Grüneisen parameter as the selection criterion among crystals that contain beryllium

The target was a Grüneisen parameter of 0.822, within 0.020, among 10 crystals that contain beryllium. Calculations used PBEsol in VASP 6.6.1, one candidate at a time.

The table below records the bulk modulus of each candidate, taken from earlier calculations.

```
candidate     structure  bulk modulus (GPa)
ZnBeSe2           P-4m2               72.02
Be2TeSe           P-4m2               68.36
Zn2BeCu3          P-3m1              143.00
ZnBeS2             P3m1               85.42
Be2B       antifluorite              147.77
TiBe          CsCl type              130.70
ZrBeSi         P6_3/mmc              146.64
TiBeSi         P6_3/mmc              142.78
Be4TeSe3          P-43m               73.40
Zn3BeS4           P-43m               83.24
```

For crystals that contain beryllium, earlier results indicated that the Grüneisen parameter was mostly larger when the bulk modulus was higher. Candidates were picked on that basis.

The search began with ZrBeSi, which gave 1.333.

Above target, so the search moved to a lower bulk modulus: ZnBeS2 (85.42 GPa) gave 0.819.

The match was found here, after two runs.